PBE calculations in SIESTA 5.4.2 are used to find at which pressure the density of K2CdHgCl6 (P4/mmm) equals 3.61 g/cm³, within 0.02 g/cm³. Calculations can be carried out only at the following settings: 0, 1.5, 3 and 4.5 GPa.

Starting at 0 GPa, the result is 3.47 g/cm³.

Physically, pressure raises the density. The value so far being too low, the next run uses 1.5 GPa and produces 3.60 g/cm³. Here the result falls within the tolerance, which concludes the search.